Which of 14 point defects in crystals that contain selenium has a change in volume per atom of 1.6 % within 0.2 %? Change in volume per atom is calculated one candidate at a time with rev-vdW-DF2 in VASP 6.6.1. From previous calculations, the candidates have the following distances to the site's neighbours:

```
candidate    crystal structure                      defect  mean distance to neighbours (Å)
Pt5Se7S3                  P3m1                    4.76% Br                           2.6759
Mo4Te7Se                  P3m1   I-doped, cell of 36 atoms                           2.7886
Ga3InSe3S                 P3m1  Sn-doped, cell of 32 atoms                           2.6936
GeSe2                CdI2 type                     5.56% P                           2.4562
InSe                       R3m  Ni-doped, cell of 28 atoms                           2.6161
W3MoSe6S2                 P3m1                    16.7% Br                           2.6525
WMoTe3Se                 P-3m1   S-doped, cell of 36 atoms                           2.4151
TiTeSe                   P-6m2   P-doped, cell of 24 atoms                           2.4240
Sc2GeSb2Se7              P-3m1                     14.3% I                           3.4128
ZrSnSe2S2                 P3m1                      25% Cl                           2.6802
GaIn3Se4                  P3m1  Zn-doped, cell of 32 atoms                           2.5468
W4Te2Se3S3                P3m1  Cl-doped, cell of 36 atoms                           2.4865
Bi3TeSe2                  P3m1                    8.33% Cl                           3.0100
GaSe                     P-6m2  Sn-doped, cell of 32 atoms                           2.7023
```

Among point defects in crystals that contain selenium, those with a larger distance to the site's neighbours have mostly had a larger change in volume per atom in earlier results, which guides the search.

Starting with P-doped TiTeSe: change in volume per atom 0.4 %.

Since the result falls short, the next pick has a larger distance to the site's neighbours: Zn-doped GaIn3Se4 at 2.5468 Å, yielding −1.1 %.

Against the rule of thumb, the result for Zn-doped GaIn3Se4 moved away from the target. Distance to the site's neighbours alone does not decide it. Search continues. Since the target is undershot, the next candidate is Sn-doped GaSe, whose distance to the site's neighbours is larger at 2.7023 Å, and it returns 1.6 %.

Close enough to 1.6 %, so this is the crystal sought.